**Control of volume per atom in Zr5CuSn3 (P6_3/mcm) by strain along [11-20] under uniaxial stress**

This section searches for the strain along [11-20] under uniaxial stress that gives Zr5CuSn3 (P6_3/mcm) a volume per atom of 20.210 Å³, with a tolerance of 0.010 Å³. All runs use PET-OMAD-S, as implemented in UPET. Calculations are available only at -3, -2, -1 and 0 %.

We start at 0 %, which gives 20.496 Å³. Given that stretching a crystal usually gives it more volume and that the present value is too high, the next run uses −2 %. Its result is 20.304 Å³. A straight line through the two latest runs meets the target at roughly −3.0 %. The next run is therefore at −3 %, the nearest available setting, giving 20.214 Å³. The target value 20.210 Å³ is reached within the tolerance, which ends the search.